## Finding the thickness of a film with (11-20) faces at which ZnS (wurtzite) has the desired band gap

For ZnS (wurtzite), the thickness of a film with (11-20) faces is sought at which the band gap equals 3.786 eV to within 0.010 eV. The calculations use HSE06@PBE in GPAW 26.7.0. Before these calculations, the structures were relaxed with PBEsol, which is not the method used here. Runs can be carried out at the following settings only: 5.7, 7.6, 9.5 and 11.3 Å.

Starting at 9.5 Å, the result is 3.852 eV. This is too high. One run does not show which direction to take, so a second run is made at 5.7 Å. It gives 3.992 eV. The last step went the wrong way, so the next run is at 11.3 Å, on the other side. It gives 3.787 eV. The target is 3.786 eV, and this result falls within the tolerance. The search ends after three runs.